Here is how I searched 11 crystals that contain magnesium for a minimum direct gap of 1.5 eV, to within 0.2 eV. Each candidate was calculated separately with HSE06@PBE in GPAW 26.7.0. Before these calculations I had relaxed the crystal structures with PBEsol. These are the candidates, each with its known mean atomic mass:

| candidate | mean atomic mass (u) |
|---|---|
| Mg3B2O6 (Pnnm) | 17 |
| MgZnIr4O8 (F-43m) | 70 |
| Mg2SiGeO6 (Cm) | 25 |
| Mg4TeSe3 (Cm) | 58 |
| Mg4Se3S (Pm) | 46 |
| Mg4SiSnO8 (F-43m) | 27 |
| MgSnO2 (R-3m) | 44 |
| LiMgN (P4_2/mmc) | 15 |
| Mg3CdO4 (Cm) | 31 |
| MgCd3O4 (P3m1) | 53 |
| MgInSe2I (P2/m) | 85 |

The choice was guided by earlier results on crystals that contain magnesium: those with a higher mean atomic mass mostly have a smaller minimum direct gap.

I began with Mg3B2O6 and found a minimum direct gap of 7.6 eV. The result exceeded the target, and a candidate with a higher mean atomic mass was chosen, MgZnIr4O8 at 70 u. This gave 2.3 eV. The last two points, on a straight line, suggest a mean atomic mass of about 78 u. Among those left, MgInSe2I is nearest with 85 u. It came out at 1.5 eV. So this one fits, and I did not need to look further.